**Which of the films that contain tellurium meets a target ionisation energy**

To find an ionisation energy of 5.306 eV, within 0.050 eV, among 12 films that contain tellurium, we evaluate the candidates one at a time with PBE in VASP 6.6.1. Previous calculations fix the mean nearest-neighbour distance of every candidate. The table below gathers these results.

```
candidate         crystal structure    film  mean nearest-neighbour distance (Å)
CsKTe3(110)                  Cmc2_1  13.9 Å                                3.170
ZnTe(11-20)                wurtzite   6.5 Å                                2.619
Mg2ZnTe2S(11-20)               P3m1   6.5 Å                                2.546
ZnBeTeS(11-20)                  R3m   7.8 Å                                2.253
ScCuTe2(11-20)                 P3m1   6.3 Å                                2.656
Bi4AsTe4I(010)                 C2/m   8.7 Å                                2.910
In2TeC(11-20)                   R3m   8.0 Å                                2.352
Pb3Te2Se(10-10)               P-3m1  15.8 Å                                3.051
RbCuTe(100)                  P4/nmm  11.8 Å                                2.880
Na2Te(110)             antifluorite  10.4 Å                                3.100
GaAuTe2(11-20)                  R3m   6.8 Å                                2.637
PtTeS(11-20)                   P3m1   3.8 Å                                2.334
```

The choice follows a trend from earlier results for films that contain tellurium: those with a larger mean nearest-neighbour distance mostly have a lower ionisation energy.

The first candidate is Bi4AsTe4I(010), and its ionisation energy is 4.909 eV. The value lies below the target, and ScCuTe2(11-20), with a smaller mean nearest-neighbour distance of 2.656 Å, comes next. The calculation yields 4.880 eV. The result for ScCuTe2(11-20) moves away from the target, against the rule of thumb, so the mean nearest-neighbour distance is not all that matters. The search goes on. Since the value is too low, the search moves to In2TeC(11-20), whose mean nearest-neighbour distance is smaller at 2.352 Å. Its result is 4.849 eV. The calculation for In2TeC(11-20) departs from the target instead of approaching it. Other factors besides the mean nearest-neighbour distance clearly play a part, and the search proceeds. Since the value is too low, the search moves to ZnBeTeS(11-20), whose mean nearest-neighbour distance is smaller at 2.253 Å. Its result is 5.321 eV. This crystal fits the target of 5.306 eV, and the search concludes after four runs in total.